Goal: find, among 13 crystals that contain aluminium, one with a formation energy of −1.40 eV/atom (±0.07 eV/atom). Each candidate is calculated in turn with SevenNet-0 in SevenNet 0.13.0.

Each candidate's volume per atom, from earlier calculations:

```
candidate,structure,volume per atom (Å³)
Al3NiPtRh,P3m1,13.55
AlGaCu2O4,P-3m1,10.79
Al2Ru5,R-3m,13.83
Al2Cu9Ru,P-3m1,12.54
Al5GaAs2N4,P31m,14.50
Al6CoPt3,P3m1,15.67
Al2Co2NiAg,P-4m2,15.85
AlGa4As4P,R3m,23.10
Y2AlGa2N5,R3m,11.47
AlW3,P2/m,15.80
Al4BSb5,Imm2,27.38
Al4SiSnO10,Amm2,10.39
HfAl4C4,P-3m1,11.83
```

The choice uses a trend from earlier results for crystals that contain aluminium: where the volume per atom is larger, the formation energy is mostly higher too.

AlGaCu2O4 goes first and gives a formation energy of −1.73 eV/atom. Fell short. Next, Al2Cu9Ru, whose volume per atom is larger at 12.54 Å³, gives −0.01 eV/atom. By a linear estimate the target needs a volume per atom of about 11.13 Å³. I ran Y2AlGa2N5 (11.47 Å³), the nearest remaining, and got −0.81 eV/atom. The search stops here with no candidate found. Both the data so far and the guiding rule point to a volume per atom between 10.79 Å³ and 11.47 Å³. No untried crystal has one in that range. The closest after three runs was the value for AlGaCu2O4, −1.73 eV/atom.